Calculations with VASP at the LDA level are used to find the biaxial strain in the (001) plane at which HfSiGe2O8 (Pm) has a minimum direct gap of 1.720 eV ± 0.007 eV. All structures had been relaxed beforehand using PBEsol. The data set contains runs at -1.6, -0.8, 0, +0.8 and +1.6 % and at no other settings.

A first calculation at 0 % gives 1.767 eV. This is too high. A single run does not show which direction lowers the value, so a second run is made at -0.8 %. It gives 1.803 eV. The last two runs, joined by a straight line, give an estimate of +1.04 %. At +0.8 %, the nearest setting available, the result is 1.738 eV. From the last two points, a straight line predicts the target at about +1.24 %. Running at +1.6 %, the nearest available value, gives 1.704 eV. Result: no setting within the tolerance. Neighbouring settings +0.8 % and +1.6 % give values on either side of 1.720 eV. The nearer one is +1.6 %, at 1.704 eV. Interpolating linearly, 1.720 eV would be reached at about +1.22 %.